**Searching crystals that contain tungsten for a target mean nearest-neighbour distance**

Among 12 crystals that contain tungsten, one with a mean nearest-neighbour distance of 1.787 Å is sought. The tolerance is 0.030 Å. Candidates are calculated one after the other with PBEsol in the unnamed plane-wave code. Each candidate's mean atomic mass is given in the following table.

| candidate | structure | mean atomic mass (u) |
|---|---|---|
| WMoGe | I-4m2 | 117 |
| W3N | P6_322 | 141 |
| CoW7 | C2/m | 168 |
| W3Si4Ge2 | C2/m | 90 |
| Ta2NbW5 | I4/mmm | 172 |
| Nb3Co6CuW3 | Cm | 96 |
| W2MoSi4Ge2 | Cm | 80 |
| Ta2W | I4/mmm | 182 |
| WMoO6 | Pmma | 47 |
| TaW2CN2 | P-6m2 | 98 |
| TiWO5 | Pmn2_1 | 45 |
| TaW | P4/mmm | 182 |

The candidates are crystals that contain tungsten. For such crystals that contain tungsten, earlier results link a higher mean atomic mass with a larger mean nearest-neighbour distance in most cases. The choice relies on this link.

1. First candidate: WMoGe. The calculation gives 2.547 Å.
2. Too high. The next pick is TiWO5, whose mean atomic mass is lower, at 45 u. The result is 1.803 Å.

The match is found. The search ends here, after two runs.